Calculations with PET-OMat-S in UPET seek the pressure at which the lattice parameter c of Pd2Si (P6_3/mmc) equals 5.636 Å, within 0.006 Å. Runs can be made at 0, 1.5, 3, 4.5 and 6 GPa only.

A first calculation at 6 GPa yields 5.605 Å.
The last result was too low. In general, pressure usually shortens the lattice parameters. This led to 4.5 GPa as the next setting, with a result of 5.632 Å.
This is close enough to the target. The search took two runs in all.